**Matching a required band gap among crystals that contain potassium**

The task is to find, among 16 crystals that contain potassium, one with a band gap of 4.6 eV within 0.2 eV. Candidates are calculated one by one with LDA in SIESTA. The mean atomic mass of the candidates, known in advance, is listed below.

| candidate | mean atomic mass (u) |
|---|---|
| KScO2 (R-3m) | 29 |
| KMgHBr2 (Pmmm) | 45 |
| KBa2BrO6 (Fm-3m) | 49 |
| KNaSe (P4/nmm) | 47 |
| K2Te (antifluorite) | 69 |
| KLiTa2O6 (R3) | 50 |
| K2InAgCl6 (Fm-3m) | 51 |
| KBi2 (cubic Laves) | 152 |
| KInSeO (Pmm2) | 62 |
| K2PtC2 (P-3m1) | 59 |
| K8Si3SnO12 (Pm) | 29 |
| KInO2 (R-3m) | 46 |
| KMgBi (P4/nmm) | 91 |
| KAg2Cl3 (Immm) | 60 |
| K2SiO3 (Cmcm) | 26 |
| KCuAs (P6_3/mmc) | 59 |

The search is guided by a trend seen in earlier results for crystals that contain potassium: where the mean atomic mass is higher, the band gap is mostly smaller.

For the first candidate, K2PtC2, the band gap comes out as 0.9 eV. Since the value lies below the target, K2SiO3 is chosen next for its lower mean atomic mass of 26 u. It yields 4.6 eV. This is the crystal that was looked for, and the search stops here.